This report follows a search among 15 crystals of four elements. The target is a band gap of 3.59 eV within 0.10 eV, and we calculate each candidate with PBEsol in Quantum ESPRESSO. The following table gives the known mean atomic mass for each candidate.

```
candidate,structure,mean atomic mass (u)
ZrIr2MoSi2,Pmc2_1,104.63
Ba3Sn2B6O16,P-1,35.94
AlGa3InN5,R3m,42.10
Al4Ga4SbAs7,Pm,64.56
Sr3MgFe2O6,P4/mmm,41.24
BaSrIr2O6,P4/mmm,70.54
CsAuICl2,Fmmm,105.54
GaTlBi2O6,P-6m2,78.81
KLiNb2O6,C2,32.78
ZrSi2Ge2C,Imm2,50.78
Al4CoNi2Ir,Pmmm,59.56
CaZrMoO6,P312,35.92
Ca6AsPN2,Pmn2_1,37.44
Ba2LaTaO6,Pmm2,69.05
Y2Sc2AlN5,Cm,36.47
```

The choice follows a trend from earlier results for crystals of four elements: where the mean atomic mass is higher, the band gap is mostly smaller.

For AlGa3InN5, the first candidate, we get 1.01 eV.

To bring the value up, we take KLiNb2O6, a crystal with a lower mean atomic mass of 32.78 u. The result is 3.63 eV.

This crystal meets the criterion, and the search closes.